## Which of the crystals of three elements has the wanted effective electron mass

Goal: an effective electron mass of 0.55 mₑ, with a tolerance of 0.02 mₑ. Candidates: 8 crystals of three elements. Method: rVV10 in Quantum ESPRESSO, one crystal per run. All crystals were relaxed with PBE+D3(BJ) first.

The minimum direct gap of every candidate is known from earlier calculations and listed below.

```
candidate       minimum direct gap (eV)
Al4Se3S (P3m1)                    2.151
GaInS2 (R3m)                      0.804
HfPtS4 (P2/m)                     0.923
PtSnS4 (P3m1)                     1.317
HfSnS4 (P3m1)                     1.528
CaClF (P3m1)                      4.875
ZrSnS4 (P3m1)                     1.466
In4Se3S (P3m1)                    0.340
```

In earlier results on crystals of three elements, minimum direct gaps and effective electron masses mostly rise together: a larger minimum direct gap, a larger effective electron mass. That guides the choice.

HfPtS4 comes first, with an effective electron mass of 0.43 mₑ.

To bring the value up, the next candidate has a larger minimum direct gap: PtSnS4 (1.317 eV). It returns 0.55 mₑ.

Done in two runs: this crystal is the one that was looked for.